# Which value of the biaxial strain in its plane gives SnO (single layer) the required ionisation energy

In this exercise we ask at which biaxial strain in its plane the ionisation energy of SnO (single layer) reaches 5.464 eV, within 0.010 eV. We answer it with PBE calculations in VASP. For this exercise, a calculation can be done at -2, -1, 0, +1 and +2 %, but not in between or beyond these values.

The first run, at +2 %, gives 5.230 eV. We began at one end of the range and got a value below the target. The search can only continue in one direction now. Trying +1 % gives 5.291 eV. Using a linear estimate through the last two points gives about -1.8 %. The nearest setting is -2 %, and there the value is 5.466 eV. That meets the target: at -2 %, the value is 5.466 eV, which is close enough to 5.464 eV. The search took three runs.